Which of 11 crystals of space group Pmn2_1 has a minimum direct gap of 2.7 eV, to within 0.1 eV? The minimum direct gap is calculated for one candidate after another with PBE in SIESTA 5.4.2. Each candidate comes with a known mean atomic mass, listed here.

```
candidate  mean atomic mass (u)
Sn2SeS                     87.1
Al2PCl                     30.1
SnSiO4                     35.1
In2PCl                     74.0
AlGaO3                     28.9
NbVO5                      32.0
CdSiO3                     37.7
GaHO2                      25.7
LuHO2                      52.0
ZrSnO4                     45.7
Ga2PCl                     51.5
```

For crystals of space group Pmn2_1, earlier results indicate that minimum direct gap mostly falls where mean atomic mass is higher. The search uses this to pick candidates. The first candidate is SnSiO4, with a minimum direct gap of 1.5 eV. Too low. Next is GaHO2, whose mean atomic mass of 25.7 u is lower, with a result of 2.9 eV. Joining the last two results by a straight line gives a mean atomic mass of about 27.0 u. AlGaO3, with 28.9 u, is nearest among those left and yields 2.3 eV. With three runs completed, the search comes to an end without finding the wanted crystal. Both the results and the rule behind the search point to a mean atomic mass between 25.7 u and 28.9 u. Among the candidates not yet computed, none has a value in that interval. The best result remains GaHO2's, with 2.9 eV.